Among 12 crystals that contain oxygen, a crystal with an elastic constant C33 of 69.10 GPa, within 9.00 GPa, was sought. Candidates were calculated one after another with MACE-MPA-0 in MACE.

The following table gives the formation energy of the candidates, as found in earlier calculations.

| candidate | structure | formation energy (eV/atom) |
|---|---|---|
| Zn2AgBO4 | I-42m | −1.5727 |
| Na4RhO4 | I4/m | −1.3108 |
| Mg3Zn2O5 | R-3m | −2.2745 |
| Ga2InBiO6 | P-3m1 | −1.7329 |
| BaCaNb2O6 | P4/mmm | −2.8582 |
| InAgSO | R3m | −0.6081 |
| NbO2 | rutile | −2.5907 |
| ZrHfO4 | R-3m | −3.5549 |
| BaPbSO2 | P4/mmm | −1.3962 |
| CaLaAlO4 | I4mm | −3.3463 |
| LiNbO3 | R-3 | −2.6262 |
| Mg3Cu2O5 | R-3m | −1.8507 |

For crystals that contain oxygen, earlier results showed that the elastic constant C33 was mostly lower where the formation energy was higher. The search made use of this.

1. The search started with Mg3Cu2O5, for which the result was 279.55 GPa.
2. A result that high called for a higher formation energy. The next candidate, InAgSO, with a formation energy of −0.6081 eV/atom, gave 70.63 GPa.

This was the crystal that had been looked for, and the search ended.